The task is to find, among 11 crystals that contain magnesium, a crystal whose electronic permittivity is 5.13 within 0.10. Each candidate is calculated in turn with PBEsol, using VASP.

The minimum direct gap of every candidate is already known from earlier calculations. The table lists these values.

| candidate | structure | minimum direct gap (eV) |
|---|---|---|
| MgS3 | P-42_1m | 1.77 |
| MgTe | zinc blende | 2.35 |
| MgGa2GeN4 | I-4 | 1.96 |
| MgZnAl4Se8 | F-43m | 1.67 |
| Mg5Se4S | Immm | 1.78 |
| MgTiO3 | cubic perovskite | 2.22 |
| MgSc2O4 | R3m | 3.30 |
| Mg4H7F | Amm2 | 4.56 |
| Mg3ZnO4 | Pmm2 | 2.79 |
| KMgHBr2 | Pmmm | 4.26 |
| LiMgN | Pnma | 2.29 |

For crystals that contain magnesium, earlier results link minimum direct gap and electronic permittivity: where the minimum direct gap is larger, the electronic permittivity is mostly lower. This trend guides the choice.

For the first candidate, MgGa2GeN4, the result is 5.58. Above the target: the next choice is MgTiO3, with a larger minimum direct gap of 2.22 eV, giving 6.40. The result for MgTiO3 moved away from the target, against the rule of thumb. So the minimum direct gap is not all that counts, and the search goes on. With the value above the target, MgSc2O4 is chosen for its larger minimum direct gap of 3.30 eV. It yields 4.14. A straight line through the last two results puts the target at a minimum direct gap of about 2.83 eV. Of the remaining candidates, Mg3ZnO4 comes nearest, at 2.79 eV, and gives 3.40. The step to Mg3ZnO4 went the wrong way, contrary to the rule of thumb. The minimum direct gap is only part of the picture. With the value below the target, a candidate with a smaller minimum direct gap is needed, and LiMgN (2.29 eV) gives 5.07. LiMgN meets the target with 5.07.